**Searching crystals that contain indium for a wanted value of band gap**

Using HSE06+D3(BJ) in the unnamed plane-wave code, we calculated the band gap of one candidate at a time, looking among 10 crystals that contain indium for a value of 1.261 eV within 0.100 eV. All crystal structures had been relaxed beforehand with PBE.

The mean atomic mass of each candidate was already known and was listed in the table below.

| candidate | structure | mean atomic mass (u) |
|---|---|---|
| In2SbP | P3m1 | 95.6 |
| In6BiSb | P-6m2 | 127.5 |
| InCuO2 | R-3m | 52.6 |
| AlIn4Sb3P2 | R3m | 91.3 |
| ScInCdO4 | R3m | 48.0 |
| AlIn4Sb3As2 | R3m | 100.1 |
| In7Sb3As3P | P1 | 101.8 |
| GaIn2As2P | P3m1 | 80.0 |
| ScInN2 | R-3m | 46.9 |
| Al2GaInAsP3 | Cm | 50.8 |

The choice was guided by earlier results for crystals that contain indium: among them, a higher mean atomic mass mostly came with a smaller band gap.

1. For the first candidate, In2SbP, the calculation gave 0.000 eV.
2. The last value fell short of the target, so GaIn2As2P, with its lower mean atomic mass of 80.0 u, was calculated next, giving 0.268 eV.
3. The value lay below the target, so the search moved to a lower mean atomic mass. For Al2GaInAsP3, with 50.8 u, the calculation gave 2.112 eV.
4. The last value exceeded the target, so InCuO2, with its higher mean atomic mass of 52.6 u, was calculated next, giving 1.487 eV.

The search was closed after four runs. Based on what had been computed and on the rule that steered the choice of candidates, a mean atomic mass between 52.6 u and 80.0 u was expected for the wanted crystal. No untried candidate fell between those bounds. The result nearest to the goal was 1.487 eV, obtained for InCuO2.